Target: a minimum direct gap of 2.163 eV for HfSnPb2O6 (P4/m), within 0.008 eV. Variable: biaxial strain in the (001) plane. Method: PBEsol in GPAW 26.7.0. The calculations can be done at -2.25, -1.5, -0.75 and 0 % and at no other setting.

A first calculation at 0 % yields 2.261 eV.

A value that is too high at an end setting leaves one direction open. The search takes that direction. -0.75 % gives 2.219 eV.

A straight line through the last two runs reaches the target at about -1.75 %. The nearest available setting is -1.5 %. It gives 2.167 eV.

The target was 2.163 eV. This result is within the tolerance, so the search ends.